We want to find the thickness of a film with (100) faces at which W2MoSi6 (C2/m) has a mean nearest-neighbour distance of 2.567 Å, allowing a tolerance of 0.003 Å. The calculations use PBEsol in GPAW. The calculations are restricted to the following settings: 3.9, 7.8, 11.7 and 15.7 Å.

Starting at 7.8 Å, we obtain 2.539 Å. The first value is too low. A run at 15.7 Å is needed to establish the direction, and it gives 2.565 Å. This is within the tolerance of the target, so the search ends here.